This search looks for the biaxial strain in the (001) plane at which the in-plane stress of AlGa3In2N6 (Cm) comes to -4.21 GPa, within 0.90 GPa. Each run uses PBEsol in VASP 6.6.1. Only the values -3, -1.5, +1.5 and +3 % can be sampled in the calculations.

The search begins at +3 %, which gives 7.99 GPa. The value so far is too high. We know that more stretching needs more tensile stress. The next run therefore used +1.5 %. It gave 4.19 GPa. From a straight line through the last two points, the target lies at about -1.8 %. The run at -1.5 % gives -4.58 GPa. This result lies close enough to the target of -4.21 GPa. The search stops after three runs.